Which of 12 films that contain tellurium has an electron affinity of 3.559 eV, within 0.040 eV? Candidates are calculated one by one, using LDA in SIESTA 5.4.2. Before these calculations, all structures had been relaxed using PBE.

Values of band gap from earlier calculations are available for all candidates and are given here.

\begin{tabular}{lrrr}
\hline
candidate & crystal structure & film & band gap (eV) \\
\hline
Pb6Te2SeS3(110) & P2/m & 3.8 Å & 0.280 \\
Bi2Sb2Te5Se(010) & Cm & 6.4 Å & 0.409 \\
ZnCd4Te5(100) & Imm2 & 6.9 Å & 1.571 \\
Zn3Cd3TeSe3S2(10-10) & P31m & 6.3 Å & 2.075 \\
MgCdTe2(11-20) & P3m1 & 9.3 Å & 2.009 \\
Rb2TeCl6(111) & Fm-3m & 6.1 Å & 2.659 \\
Cd2HgTe2Se(010) & Imm2 & 6.9 Å & 1.162 \\
Zn2TeSe(11-20) & – & 8 Å, Te at the surface & 2.248 \\
Mg4Te3Se(010) & Cm & 9.0 Å & 2.539 \\
ZnTe(11-20) & wurtzite & 8.7 Å & 2.104 \\
PtTeSe(11-20) & P3m1 & 3.9 Å & 0.569 \\
AuGe2SbTe5(11-20) & P3m1 & 4.2 Å & 0.264 \\
\hline
\end{tabular}

The selection draws on earlier results for films that contain tellurium, in which a larger band gap has mostly been accompanied by a smaller electron affinity.

Starting with ZnCd4Te5(100), the electron affinity comes out at 3.842 eV. Being too high, this points towards a larger band gap. The candidate Zn2TeSe(11-20), with a band gap of 2.248 eV, gives 3.571 eV. That identifies the crystal sought. The search is complete after two runs.